Among 12 films with (10-10) faces, a crystal with a surface energy of 1.624 J/m², within 0.060 J/m², is sought. Candidates are calculated one after the other with EAM in LAMMPS 22 Jul 2025.

The mean nearest-neighbour distance of each candidate, as known from earlier calculations, is listed in the following table.

```
candidate,crystal structure,film,mean nearest-neighbour distance (Å)
ZrTi2(10-10),P6/mmm,4.0 Å,2.798
ZrAl2(10-10),P6_3/mmc,9.1 Å,2.783
CoPt(10-10),R-3m,6.2 Å,2.521
Cu(10-10),hcp,10.9 Å,2.529
Ni(10-10),hcp,6.4 Å,2.454
MgAl(10-10),R-3m,9.6 Å,2.799
NiAu(10-10),R-3m,6.5 Å,2.531
W2Mo(10-10),P-3m1,11.5 Å,2.690
Pd(10-10),hcp,14.4 Å,2.704
NiPt(10-10),R-3m,3.9 Å,2.495
Cu2Ag(10-10),P-3m1,7.0 Å,2.543
Fe2Ni(10-10),P-3m1,10.5 Å,2.378
```

Among films with (10-10) faces, a larger mean nearest-neighbour distance has mostly been found together with a lower surface energy in earlier results. The choice of the next candidate is guided by this. A first calculation was made for ZrTi2(10-10), giving 1.492 J/m². To bring the result up, a candidate with a smaller mean nearest-neighbour distance is needed. The next calculation is for ZrAl2(10-10), with a mean nearest-neighbour distance of 2.783 Å, and gives 1.164 J/m². With ZrAl2(10-10), the result moved in the wrong direction, contrary to the rule of thumb. The mean nearest-neighbour distance alone is evidently not decisive, and the search was carried on. Since the result was too low, W2Mo(10-10) was chosen next for its smaller mean nearest-neighbour distance of 2.690 Å. A value of 2.987 J/m² was obtained. That is too high, so the next candidate should have a larger mean nearest-neighbour distance: Pd(10-10), with a mean nearest-neighbour distance of 2.704 Å. It gives 1.605 J/m². This is the crystal that was looked for, and no further candidates are examined. In total, four runs were required.